# Share of Ge replaced by Sn as a means of setting the volume per atom of Ge8Te2Se5S (Pm)

This page records a search for the share of Ge replaced by Sn that brings the volume per atom of Ge8Te2Se5S (Pm) to 28.267 Å³ (tolerance 0.200 Å³), using rev-vdW-DF2 as implemented in VASP 6.6.1. Calculations are available only at 0, 12.5, 50, 75 and 100 %.

A first calculation at 50 % gives a value of 26.328 Å³. The value is too low. To establish which way to move, a further run is made at 0 %, with the result 24.342 Å³. The last two runs, joined by a straight line, point to approximately 99 %. At 100 %, the closest available setting, the value is 28.225 Å³. This value meets the target within the tolerance, and the search is therefore complete.